The question addressed here is which of 8 crystals with the rock-salt structure that contain nitrogen has a Debye temperature of 851 K, within 20 K. The Debye temperature is calculated with MACE-MPA-0 in MACE 0.3.16, one candidate at a time. The following table gives the mean atomic mass of every candidate, which is known in advance.

| candidate | mean atomic mass (u) |
|---|---|
| HfN | 96 |
| ScN | 29 |
| FeN | 35 |
| CrN | 33 |
| AlN | 20 |
| VN | 32 |
| LaN | 76 |
| YN | 51 |

In earlier results for crystals with the rock-salt structure that contain nitrogen, the mean atomic mass and the Debye temperature mostly move in opposite directions: a higher mean atomic mass goes with a lower Debye temperature. This is used to select candidates.

For FeN, the first candidate, the calculated Debye temperature is 451 K. Since the value is too low, a candidate with a lower mean atomic mass follows, namely ScN with 29 u. The calculation gives 900 K. A straight line through the last two results puts the target at a mean atomic mass of about 30 u. VN comes nearest among those left, at 32 u. It gives 631 K. The search ends here without a match. Taken together with the guiding rule, the results so far place the mean atomic mass of the wanted crystal between 29 u and 32 u, yet none of the untried candidates falls in this interval. The closest result, obtained after three runs, was that of ScN, at 900 K.